## Which of the crystals that contain titanium has the quasiparticle mass enhancement we want?

Here we have 15 crystals that contain titanium, and we look for one with a quasiparticle mass enhancement of 1.254, within 0.020. The quasiparticle mass enhancement is calculated for one candidate at a time with PBEsol+DMFT in w2dynamics 1.1.5 on the bands of Quantum ESPRESSO 7.5. The crystal structures themselves come from an earlier relaxation with r2SCAN, a separate method. The calculations assume a paramagnet at 600 K.

The table below lists the maximum lasting d-shell moment for each candidate, taken from earlier calculations.

```
candidate            max. lasting moment of a d shell (μB)
TiCoGe (P-62m)                                       0.291
TiZnH6 (R-3m)                                        0.229
TiTaV2Ge2 (P4mm)                                     0.116
Zr5TiO6 (P-6)                                        0.000
TiGa5Fe2 (I4/mmm)                                    1.737
Ti2TaSi2 (P4/mbm)                                    0.084
TiN (WC type)                                        0.224
TiWSi2C4 (P3m1)                                      0.094
TiAl2W5 (P-4m2)                                      0.101
Ba2TiTaO6 (Fm-3m)                                    0.376
Ti4CN2 (I-4m2)                                       0.183
Ti2CoNi2Si4 (P3m1)                                   0.066
Ti3GaN2 (P6_3/mmc)                                   0.118
Ti2V2Si4As3P (I4mm)                                  0.134
Hf5TiSi4 (P4/m)                                      0.338
```

Here is a helpful pattern from earlier results: among crystals that contain titanium, the maximum lasting d-shell moment and the quasiparticle mass enhancement mostly rise together. So we let the maximum lasting d-shell moment guide our choice.

For Ti2CoNi2Si4, the first one we try, the quasiparticle mass enhancement is 1.129. Since the result is too low, the next candidate should have a larger maximum lasting d-shell moment. We take Ti2V2Si4As3P (0.134 μB) and get 1.141. The value is below the target. We move to a larger maximum lasting d-shell moment and pick Ti4CN2, with 0.183 μB, which gives 1.216. Too low. So we look for a larger maximum lasting d-shell moment and choose TiN, at 0.224 μB. Its result is 1.303. This search ends without finding the crystal we wanted. According to the results so far and the rule we used to choose candidates, its maximum lasting d-shell moment should lie between 0.183 μB and 0.224 μB. None of the untried candidates has a maximum lasting d-shell moment in that range. Over all four runs, the closest result was the one for Ti4CN2, at 1.216.